Task: find the biaxial strain in the (0001) plane at which the minimum direct gap of WMo3Se8 (P-6m2) reaches 1.378 eV, within 0.008 eV. We answer this with LDA calculations in Quantum ESPRESSO 7.5. The available settings are 0, +0.5, +1 and +1.5 %. No other values can be used.

The first run is at 0 %. It gives 1.433 eV.

Our first run took an end setting. The value came out too high. So we can only move in one direction. We try +1 % and get 1.326 eV.

A straight line through the last two runs reaches the target at about +0.51 %. The nearest available setting is +0.5 %. It gives 1.379 eV.

This lies within the tolerance. The search took three runs.

For reference, the table below lists the runs in the order in which they were carried out.

| strain (%) | minimum direct gap (eV) |
|---|---|
| 0 | 1.433 |
| 1 | 1.326 |
| 0.5 | 1.379 |